## Tuning the mean nearest-neighbour distance of Ga4BiSb3 (Pmm2) by share of Ga replaced by Al

For Ga4BiSb3 (Pmm2), the share of Ga replaced by Al is sought at which the mean nearest-neighbour distance equals 2.676 Å to within 0.001 Å. The runs are done with PET-MAD-S 1.6 in UPET. Runs are available only at 0, 25, 50, 75 and 100 %.

Starting at 0 % gives a value of 2.672 Å. An end-of-range setting was used first. Its value was too low, and only one direction was left open. The next run, at 25 %, gave 2.674 Å.

A linear estimate points to roughly 50 %, so the next run is at the nearest setting, 50 %. It gives 2.680 Å. Settings 25 % and 50 % are neighbours, and the target of 2.676 Å lies between their results. Neither result falls within the tolerance. The closest is 25 %, with 2.674 Å. A linear interpolation between the two reaches the target at about 33 %.

The following table gives every run described above, in order of execution.

```
share replaced (%),mean nearest-neighbour distance (Å)
0,2.672
25,2.674
50,2.680
```